This search finds the biaxial strain in the (0001) plane for which the strain normal to the plane of Si3Ge5C2 (R3m) equals -0.88 % within 0.20 %. Calculations: MACE-MPA-0, MACE. We can only run the calculations at -3, -1.5, +1.5 and +3 %.

We start at +3 %. The result is -1.76 %.

The value so far is too low. Since a crystal that is stretched in a plane usually gets thinner across it, the next setting is -1.5 %. It gives 1.07 %.

From the last two runs, a straight line hits the target at roughly +1.6 %. At +1.5 %, the closest setting, the result is -0.94 %.

The result meets the tolerance. We stop here.